## Steering the volume per atom of Hf2SiSnO8 (I-4m2) with the biaxial strain in the (001) plane

The goal is to find the biaxial strain in the (001) plane at which the volume per atom of Hf2SiSnO8 (I-4m2) comes to 12.54 Å³, give or take 0.03 Å³. The tool for this is MACE-MPA-0, run in MACE. The calculations could be run only at -1, 0, +1 and +2 %.

The search begins at 0 %, which gives 12.28 Å³. The value stands too low at this point. Because stretching a crystal usually gives it more volume, the right move is clear. The search goes to +2 %. There it finds 12.61 Å³. Between 0 % and +2 %, the value crosses the target. The next step is +1 %, within that interval. It returns 12.44 Å³. The search stops here with no setting that fits. Neighbouring settings +1 % and +2 % give results on either side of 12.54 Å³. Neither is within the tolerance. Setting +2 % comes closest, with 12.61 Å³. Linear interpolation puts the target at around +1.6 %.

Here are all the runs, in the order they were carried out.

```
strain (%)  volume per atom (Å³)
0                          12.28
2                          12.61
1                          12.44
```